This section looks for the biaxial strain in the (0001) plane at which MoN (WC type) has a maximum zone-centre phonon frequency without LO shift of 505.48 cm⁻¹. A deviation of 1.00 cm⁻¹ is allowed. The calculations use LDA in SIESTA. The calculations can only be done at 0, +0.8, +1.6 and +2.4 %.

A first run is made at +0.8 %. It gives 522.90 cm⁻¹. So far the value is too high. A single run cannot show the direction. The next run is at +1.6 %. It gives 515.41 cm⁻¹.

A linear estimate from the last two runs puts the target near +2.66 %. The closest setting I can use is +2.4 %. The result there is 505.99 cm⁻¹. This value is close enough to 505.48 cm⁻¹. No further runs are needed.